Here is how I found the isotropic strain at which BN (wurtzite) has an energy above the undeformed crystal of 40 meV/atom, to within 3 meV/atom. All runs were done with PBE in the unnamed code. The settings open to us are -3, -2.4, -1.8, -1.2 and −0.6 %, and no other values can be run.

I started at −3 % and got 61 meV/atom. Since the value was too high and the energy rises as the crystal is deformed further, the sensible next step was −1.8 %. It gave 21 meV/atom. Because the target falls between the values at −3 % and −1.8 %, the obvious next setting was −2.4 %, which gave 38 meV/atom. Since this lies within the tolerance, the search was complete after three runs.